Among 9 crystals that contain arsenic, one with an effective hole mass of 0.17 mₑ, within 0.01 mₑ, was searched for by calculating candidates one by one with LDA in Quantum ESPRESSO 7.5. All calculations were performed on structures relaxed beforehand with PBEsol.

As a starting point, the following table gives the minimum direct gap of each candidate from earlier calculations.

```
candidate	structure	minimum direct gap (eV)
Al5As3P2	R3m	1.999
Al4AsP3	I-42m	1.405
AlGa2InAs4	Pm	0.297
Al2SbAs	F-43m	0.359
Al5SbAs4	R3m	0.602
Al5InAs6	P3m1	0.881
Al2AsP	R3m	2.063
Al4AsP3	P-4m2	1.368
Ca6As3P	R-3m	0.848
```

For crystals that contain arsenic, earlier results indicate that the effective hole mass is mostly larger where the minimum direct gap is larger. This served as a guide in the search.

1. For AlGa2InAs4, the first candidate, the calculated effective hole mass is 0.06 mₑ.
2. The result falls short of the target. Moving to a larger minimum direct gap, we calculated Ca6As3P (0.848 eV) and obtained 0.62 mₑ.
3. From the last two results, a straight line meets the target at a minimum direct gap of roughly 0.405 eV. Among those left, Al2SbAs is nearest with 0.359 eV, and its result is 0.17 mₑ.

With this result within the tolerance, the crystal meets the target of 0.17 mₑ, and no further candidates were examined.